**The biaxial strain in the (0001) plane at which InGaZnO4 (R3m) reaches the strain normal to the plane I was after**

For InGaZnO4 (R3m), I searched for the biaxial strain in the (0001) plane that sets its strain normal to the plane to -0.8 %, within 0.2 %, using PET-OMat-S+D3(BJ) in UPET. The settings available to me were limited to -1.6, -0.8, +0.8 and +1.6 %.

I began with -1.6 %, which gives 1.5 %.

So far the value was too high. It is well established that a crystal that is stretched in a plane usually gets thinner across it, so the next setting to try was +0.8 %, and it gave -0.7 %.

This is within the tolerance, so the search is over.